Here we search for the pressure at which the density of states near the Fermi level of LiZr2Hf (Pmm2) equals 1.124 states/eV per atom to within 0.005 states/eV per atom, using PBEsol in VASP 6.6.1. The workflow supports runs at 0, 1.5, 3, 4.5 and 6 GPa and at no other settings.

At 0 GPa, the first run gives 1.220 states/eV per atom.

A first run at the outermost setting gave a value that was too high. The only way to go from there is toward the other end, so we tried 3 GPa next and got 1.162 states/eV per atom.

From a straight line through the two latest points, the target should lie near 5.0 GPa. At 4.5 GPa, the nearest available setting, we get 1.141 states/eV per atom.

A linear estimate based on the last two runs gives about 5.7 GPa. The closest available choice is 6 GPa, which yields 1.122 states/eV per atom.

This meets the target of 1.124 states/eV per atom within the tolerance, so no further runs are needed.

For reference, here are all the runs described above, in the order we made them.

| pressure (GPa) | DOS within 0.2 eV of the Fermi level (states/eV per atom) |
|---|---|
| 0 | 1.220 |
| 3 | 1.162 |
| 4.5 | 1.141 |
| 6 | 1.122 |